The share of Ge replaced by C at which the longitudinal speed of sound of SiGe (zinc blende) reaches 6.862 km/s within 0.200 km/s is sought. It is determined by PET-OMat-S calculations with UPET. Runs are restricted to 0, 25, 50, 75 and 100 %, and no other settings can be used.

Starting at 0 %, the result is 6.134 km/s. The opening run at the outermost setting gave too low a value. The search was accordingly continued on the only side left, with 25 %, for which 6.416 km/s was obtained. From a straight line through the last two results, the target is expected at about 65 %. The run at 75 %, the nearest possible, gives 9.271 km/s. Since the target falls between the values at 25 % and 75 %, a run at 50 % follows, yielding 6.931 km/s. This is within the tolerance, and the search ends.